For YTaO4 (P2_1), we look for the biaxial strain in the (001) plane at which the band gap comes to 4.941 eV, allowing a deviation of 0.006 eV. Each run uses HSE06@PBE in GPAW. Before these calculations, all structures were relaxed with a different method, PBEsol. Calculations are available only at the following settings: 0, +0.8, +1.6 and +2.4 %.

We begin at 0 % and obtain 5.024 eV. Here the first result is too high, and it came from an extreme setting. That leaves settings on one side only. Taking +1.6 % next, we obtain 4.939 eV. Since this result is within the tolerance of the target, no further run is needed. Between the runs, an interpolation puts exactly 4.941 eV at roughly +1.562 %.